The 10 candidates are crystals of space group Cm that contain arsenic, and the aim is a minimum direct gap of 0.33 eV within 0.02 eV. Calculations use PBEsol in GPAW, one candidate per run. Structures were relaxed beforehand with PBE, not with the method used here. For guidance, the already known mean atomic mass of every candidate is tabulated below.

```
candidate     mean atomic mass (u)
Ga2AsP                          61
Ga8As7P                         70
AlGa5As6                        69
Al3Ga2Sb2As3                    69
Ba4Zn2Bi2AsP                   120
Ga4AsP3                         56
AlIn2As2P                       73
AlGaInAs3                       73
Al2Ga2SbAs3                     67
Ga4In4As3P5                     70
```

Earlier results for crystals of space group Cm that contain arsenic show that those with a higher mean atomic mass mostly have a smaller minimum direct gap. This was used to guide the choice.

Al2Ga2SbAs3 is calculated first. Its minimum direct gap comes out as 0.50 eV.

Too high. Next comes AlIn2As2P, whose mean atomic mass is higher (73 u). Result: 0.40 eV.

Since the last value exceeds the target, a candidate with a higher mean atomic mass is chosen. Ba4Zn2Bi2AsP (120 u) gives 0.32 eV.

This crystal is the one sought, and the search ends.